Finding the pressure at which H2SeO3 (P1) reaches a target density

To find the pressure at which the density of H2SeO3 (P1) is 3.864 g/cm³, within 0.040 g/cm³, I ran a series of calculations with PET-MAD-S 1.6+D3(BJ) in UPET. Bear in mind that the calculations can be set up at 0, 2, 4 and 6 GPa and at no other settings.

My starting point was 0 GPa, and the result there was 3.313 g/cm³. Since the value was too low and pressure raises the density, the sensible next step was 2 GPa. It gave 3.628 g/cm³. On a straight line through the previous two points the target falls at about 3.5 GPa. Taking the nearest setting, 4 GPa, gave 3.850 g/cm³. Since this lies within the tolerance, the search was complete after three runs.

For reference, the table below lists every run from above in the order it was done.

| pressure (GPa) | density (g/cm³) |
|---|---|
| 0 | 3.313 |
| 2 | 3.628 |
| 4 | 3.850 |